Screening crystals of space group R-3m for a wanted elastic constant C11

Among 14 crystals of space group R-3m, the goal is an elastic constant C11 of 81.1 GPa, within 10.0 GPa. Candidates are calculated individually with PET-OMAD-S using UPET.

The table below lists the volume per atom of each candidate, as known from earlier calculations.

```
candidate	volume per atom (Å³)
AuSbS2	19.80
Zr5CN4	11.97
Ba2CuIO2	27.06
Zr3Hf2C5	12.53
Sr2AlCdHg4	24.38
CdPb3Te4	31.70
NaTiS2	17.54
AgSbTe2	26.98
YOF	12.89
Hf2Ti2VN5	9.96
Ca2AsBr	27.35
ScAuO2	13.54
Li3In2	18.42
Hf2AsC	15.49
```

Earlier results show that, for crystals of space group R-3m, those with a larger volume per atom mostly have a lower elastic constant C11. The choice of candidates follows this.

I started with CdPb3Te4, whose elastic constant C11 comes out as 61.6 GPa. That is too low, so the next candidate should have a smaller volume per atom: Ca2AsBr, with 27.35 Å³. It gives 66.2 GPa. A linear estimate based on the last two results points to a volume per atom of around 13.26 Å³. I took ScAuO2, whose volume per atom of 13.54 Å³ is closest, and got 205.1 GPa. Fitting a straight line to the last two results suggests a volume per atom of about 25.87 Å³. Among the remaining candidates, AgSbTe2 (26.98 Å³) is nearest, and it gives 84.7 GPa. That is within tolerance, so this crystal is the answer to the search.